Calculations with PET-MAD-S 1.6 in UPET are used to find the share of Ge replaced by C that brings the shear modulus of Si5Ge6Sn (Pm) to 49.4 GPa, within 5.0 GPa. Calculations are available only at the following settings: 16.7, 66.7, 83.3 and 100 %.

A first run is made at 83.3 %. It gives 124.9 GPa.

Since the value is too high and its trend unknown, a second run is made at 16.7 %. It yields 47.4 GPa.

With this value inside the tolerance, the search is complete after two runs.